We want to find the share of As replaced by P that brings the Young's modulus of LiZnAs (half-Heusler) to 100.80 GPa, with a tolerance of 1.00 GPa, using PET-OMAD-S calculations in UPET. The setting cannot be varied freely here, because results can be obtained at 0, 25, 50, 75 and 100 % and at no other values.

A first calculation at 25 % yields 106.52 GPa.
The value is above the target. Since one run alone does not show the direction, we try 0 % next and obtain 100.31 GPa.
This falls within the tolerance, and with it the search ends after two runs in all.
To hit 100.80 GPa exactly, interpolation between the runs suggests a setting of about 2.0 %.